This search asks which of 12 crystals of space group P3m1 reaches a density of 8.527 g/cm³, with a tolerance of 0.200 g/cm³. The calculations use PBEsol in VASP 6.6.1 and treat the candidates one by one.

Before calculating anything, we collect the known mean atomic mass of every candidate in a table.

| candidate | mean atomic mass (u) |
|---|---|
| InBPN | 42.65 |
| Zn2Cd2TeS3 | 72.42 |
| HgPtS2 | 114.95 |
| LiGaO2 | 27.17 |
| AlInSbAs | 84.62 |
| CuAgSn2 | 102.21 |
| Ga4As3N | 64.71 |
| Zn4Te2SeS | 78.47 |
| LuYBi2O6 | 77.78 |
| AlGa3In2P6 | 54.30 |
| In3Pb5 | 172.56 |
| Al6AsP5 | 32.64 |

A helpful pattern comes from earlier results for crystals of space group P3m1: when the mean atomic mass is higher, the density is mostly higher too. We use this to decide where to look. The first candidate is Zn4Te2SeS, and the calculation gives a density of 5.361 g/cm³. The result is too low. Following our rule, we turn to HgPtS2, which has a higher mean atomic mass of 114.95 u, and obtain 8.452 g/cm³. That is close enough to 8.527 g/cm³, which makes this crystal the one we wanted. We needed two runs to find it.